Objective: a Fermi velocity of 5.595 ×10⁵ m/s ± 0.009 ×10⁵ m/s for CoCuSn2 (P-3m1), reached by adjusting the biaxial strain in the (11-20) plane. Method: PBE, run in Elk. Prior to these calculations, all structures had been relaxed with PBEsol. The available settings are limited to -2.4, -1.6, -0.8 and 0 %, and no runs are possible in between.

A first run at 0 % gives a value of 5.543 ×10⁵ m/s.

With -0.8 %, the next run gives 5.596 ×10⁵ m/s. This follows from the first run, which used the outermost setting and returned a value that was too low, so only one side of the range was left to search.

The search ends here, since the result is close enough to the target. Total: two runs.

Interpolation gives approximately -0.785 % for an exact value of 5.595 ×10⁵ m/s.